Maximum zone-centre vibration frequency of Ga3InO6 (R3) as a function of share of Ga replaced by Sc

This search varies the share of Ga replaced by Sc for Ga3InO6 (R3). The target is a maximum zone-centre vibration frequency of 634.1 cm⁻¹, give or take 1.0 cm⁻¹. The calculations use PBEsol in the unnamed plane-wave code. The settings available for runs are 0, 33.3, 66.7 and 100 %, and no others.

We start at 0 %. The result is 650.2 cm⁻¹.
The first run at an extreme setting gave a value that was too high. This leaves settings on one side only. We therefore try 33.3 %. The result is 649.9 cm⁻¹.
The last change was in the right direction. It was too small, so 66.7 % comes next. It yields 634.0 cm⁻¹.
The tolerance is met, so the search ends. It took three runs in total.